For 9 crystals that contain chlorine, the band gap is computed candidate by candidate with WC in PySCF until one reaches 2.56 eV within 0.08 eV. Geometries were taken from a preceding PBE relaxation. Prior values of mean atomic mass for every candidate are given in the table below.

| candidate | structure | mean atomic mass (u) |
|---|---|---|
| Cs2Cd2I3Cl3 | P-4m2 | 97.77 |
| Tl2Cd2I3Cl3 | P-4m2 | 112.06 |
| CsKSnCl6 | F-43m | 55.94 |
| CsGeCl3 | R3m | 62.38 |
| Cs2GeCl6 | Fm-3m | 61.24 |
| RbSnCl3 | cubic perovskite | 62.11 |
| RbEuCl3 | cubic perovskite | 68.76 |
| LiCl | NiAs type | 21.20 |
| Cs2PbCl6 | Fm-3m | 76.19 |

Earlier results for crystals that contain chlorine show that a higher mean atomic mass mostly accompanies a smaller band gap. This trend guides the choice of candidates.

Starting with Cs2GeCl6, the band gap is 2.15 eV. The last value lies below the target. Moving to a lower mean atomic mass, CsKSnCl6 (55.94 u) is calculated, and 2.46 eV is obtained. The value falls short of the target. LiCl, whose mean atomic mass is lower at 21.20 u, is calculated next. It gives 5.99 eV. Over three runs, the search yields no match. A mean atomic mass between 21.20 u and 55.94 u is indicated for the sought crystal by the data obtained and by the search rule. Among the untried candidates, none lies within these bounds. CsKSnCl6 gives the closest result, 2.46 eV.